### On the biaxial strain in the (0001) plane required for a given mean nearest-neighbour distance in TiSiC2 (P6_3mc)

At which biaxial strain in the (0001) plane does the mean nearest-neighbour distance of TiSiC2 (P6_3mc) reach 1.941 Å, within 0.001 Å? This was determined by PBE calculations in GPAW. The setting may take the values -1.5, 0, +1.5 and +3 % and no others.

At 0 %, the initial calculation yields 1.928 Å.

So far the value is too low. It is known that stretching a crystal usually moves its atoms apart. The search therefore continues with +1.5 %, and the result is 1.934 Å.

The last two runs, joined by a straight line, point to approximately +3.3 %. At +3 %, the closest available setting, the value is 1.941 Å.

This agrees with the target of 1.941 Å within the tolerance, and the search ends after three runs.